This search looked for the share of Te replaced by Se that brought the formation energy of Li2AlGaTe4 (Pc) to −0.87 eV/atom, within 0.02 eV/atom, using PBEsol calculations in VASP. Only 0, 37.5, 50, 75 and 100 % were available as settings for the runs.

The starting point was 0 %, where the value came out as −0.62 eV/atom. Because the first run had already used an extreme setting and its value was too high, the search could only move in one direction. The next run used 37.5 %, which gave −0.75 eV/atom. From the last two runs, a linear estimate placed the target near 72 %. The closest setting that could be used was 75 %, where the value was −0.88 eV/atom. The result matched the target of −0.87 eV/atom within the tolerance, and no further runs were made.